## Crystals of space group C2/m with a specified formation energy

Problem: which of 11 crystals of space group C2/m has a formation energy of -1.4158 eV/atom within 0.1000 eV/atom? The formation energy is calculated one candidate at a time with LDA in CP2K 2026.2. Earlier calculations give the following values of volume per atom for the candidates.

```
candidate,volume per atom (Å³)
Al2GaTe3,24.23
ZrTiO4,12.49
ScGaCu2O4,11.52
Ti2FeS4,14.27
Ge3Sb2Te3Se3,26.07
GeSn2Se4,24.75
Mg5ZnO6,9.28
SiGe2Sn3N6,11.74
Ca6As2PI3,28.51
AlGa2Cu3O6,10.36
Zn2Al2GaInO8,10.25
```

The choice is guided by earlier results for crystals of space group C2/m, in which a larger volume per atom was mostly accompanied by a higher formation energy.

Starting with GeSn2Se4, the calculated formation energy is -0.2637 eV/atom. The result exceeds the target. The next candidate has a smaller volume per atom: ZrTiO4 (12.49 Å³), giving -3.5260 eV/atom. The value is below the target, which calls for a larger volume per atom. Al2GaTe3, at 24.23 Å³, gives -0.2783 eV/atom. The value is above the target, which calls for a smaller volume per atom. Ti2FeS4, at 14.27 Å³, gives -1.4458 eV/atom. This is the crystal sought. The search is complete after four runs.